## Finding the uniaxial strain along z at which Ru (hcp) has the volume per atom we want

Take Ru (hcp). We change its uniaxial strain along z until the volume per atom is 13.39 Å³, within 0.01 Å³. The calculations are LDA, done in the unnamed code. There are runs at -3, -2.5, -2, -1.5, -1, -0.5, 0, +0.5, +1, +1.5, +2, +2.5 and +3 %. Those are the only settings we can use.

The first run is at +0.5 %. It gives 13.16 Å³. The value came out too low. What we know is that stretching a crystal usually gives it more volume. So +2 % is the sensible next step. It gives 13.35 Å³. Draw a straight line through the last two runs. It hits the target at about +2.32 %. The nearest setting we can use is +2.5 %, and it gives 13.42 Å³. We have bracketed 13.39 Å³ between +2 % and +2.5 %. There is no setting between these two. Neither result is close enough. The best we have is +2.5 %, at 13.42 Å³. Interpolating linearly, the target would sit at about +2.29 %.